Which of 13 crystals that contain ruthenium has a maximum zone-centre phonon frequency without LO shift of 232 cm⁻¹, within 20 cm⁻¹? The maximum zone-centre phonon frequency without LO shift is calculated for one candidate at a time, with PET-OMAD-S in UPET 0.3.1.

The following table gives the known mean atomic mass of each candidate.

| candidate | mean atomic mass (u) |
|---|---|
| TiRuW2O8 (Pm) | 53.7 |
| Nb3Ru2N5 (R-3m) | 55.1 |
| LaRu2Si2 (I4/mmm) | 79.4 |
| Ti2Ru3MoSi3 (Amm2) | 64.3 |
| PdRuGe2 (Pmc2_1) | 88.2 |
| AgIrRu2 (Pmm2) | 125.6 |
| ScHfRu2 (P4/mmm) | 106.4 |
| LaLuRu6Si4 (P6/mmm) | 86.1 |
| Al8CuRuMo2 (Pmm2) | 47.7 |
| SrRu2As2 (I4/mmm) | 87.9 |
| TaRuWMo (F-43m) | 140.5 |
| TaPtRu2 (Heusler) | 144.5 |
| Ta2PtRu (I4/mmm) | 164.5 |

For crystals that contain ruthenium, earlier results indicate that the maximum zone-centre phonon frequency without LO shift mostly falls as the mean atomic mass rises. Candidates were therefore chosen on this basis.

For the first candidate, TaPtRu2, a value of 162 cm⁻¹ is found. The last value lies below the target. Moving to a lower mean atomic mass, AgIrRu2 (125.6 u) is calculated, and 251 cm⁻¹ is obtained. The target of 232 cm⁻¹ is matched within the tolerance by this crystal, and the search was closed after two runs.